Among 11 crystals that contain oxygen, we look for one whose minimum direct gap comes to 7.342 eV within 0.200 eV, calculating the minimum direct gap with MVS in VASP 6.6.1 for one candidate after another. It should be said that the structures were not relaxed in these calculations but had been relaxed beforehand with HSE06.

For guidance we have the mean atomic mass of each candidate, which is known in advance and given in the following table.

```
candidate         mean atomic mass (u)
Ta2O5 (Cmmm)                      63.1
ZrO2 (P2_1/c)                     41.1
Zn2SeO (P-4m2)                    56.4
SiO2 (P3_221)                     20.0
MgTaVO6 (Cm)                      39.1
MgNbVO6 (Cm)                      29.3
MgVSbO6 (Cm)                      32.6
Ag2HgSiTe3O (Cm)                 105.4
GaAgO2 (R-3m)                     52.4
SiO2 (rutile)                     20.0
MgVPO6 (Cm)                       22.5
```

Earlier results for crystals that contain oxygen show that those with a higher mean atomic mass mostly have a smaller minimum direct gap. This guides the choice among the candidates. A first calculation, for MgTaVO6, gives 2.904 eV. To raise the result, a crystal with a lower mean atomic mass is chosen, namely SiO2 (P3_221) at 20.0 u, and it yields 7.322 eV. This time the target is met: SiO2 (P3_221) gives 7.322 eV, found after two runs.